# Crystals of three elements screened for a given maximum zone-centre phonon frequency without LO shift

We searched 16 crystals of three elements for one with a maximum zone-centre phonon frequency without LO shift of 196.1 cm⁻¹, within 20.0 cm⁻¹, calculating the maximum zone-centre phonon frequency without LO shift of each candidate in turn with PET-OMAD-S in UPET. For all candidates, the mean atomic mass was available in advance, as listed in the following table.

```
candidate,structure,mean atomic mass (u)
LaAsO4,I4_1/a,46.30
MgNi3B,Pm-3m,42.24
Cu3AuSn4,P-6m2,107.81
SnPbO3,cubic perovskite,74.78
GaCuS2,I-42d,49.35
Mg4SnN4,P-43m,30.22
Ta3InC,Pm-3m,133.94
InBSb2,R3m,92.29
ScIn2N3,P3m1,52.77
Ta2NbN3,P-62m,82.80
TaSiC2,R3m,58.26
WSiO5,Pm,41.70
GaIn2Sb3,P3m1,110.77
Ba2SnO4,I4/mmm,65.34
NbWMo5,Fmm2,108.07
AgHgI2,P3m1,140.56
```

Among crystals of three elements, earlier results indicated that the maximum zone-centre phonon frequency without LO shift was mostly lower where the mean atomic mass was higher. The search was guided by this.

We started with Cu3AuSn4, which gave 233.4 cm⁻¹. With the result too high, we chose GaIn2Sb3, whose mean atomic mass of 110.77 u was higher. Its calculation gave 201.1 cm⁻¹. This crystal met the requirement, and no further candidates were checked.